vdW-DF calculations in SIESTA locate the strain along [001] under uniaxial stress that gives LaAlO3 (Imma) a band gap of 3.919 eV, within 0.009 eV. The structures are relaxed with PBEsol first and then used as they are. The available runs cover -1, 0, +1 and +2 % and no settings in between.

A first calculation at 0 % returns 3.982 eV.

With the value too high and only one run done, we test +2 % to find the direction. It returns 3.891 eV.

From the last two runs, a linear estimate gives about +1.4 %. The closest setting is +1 %, and it gives 3.937 eV.

The available settings do not include one that hits the target. Settings +1 % and +2 % are adjacent and their results enclose 3.919 eV, but both miss the tolerance. Setting +1 % gives the closer value, 3.937 eV. A straight line through the two results crosses the target at about +1.4 %.